Goal: find the pressure that gives Cl (Fmmm) a density of 2.3 g/cm³, to within 0.1 g/cm³. Each run is an r2SCAN+rVV10 calculation in the unnamed plane-wave code. Calculations exist for -1, 0, 3, 7, 15, 30, 50, 75 and 100 GPa and for no other settings.

We start at 0 GPa. The result is 2.5 g/cm³. The current value is too high, and pressure raises the density. We therefore try −1 GPa and get 2.3 g/cm³. The result meets the tolerance. We stop here.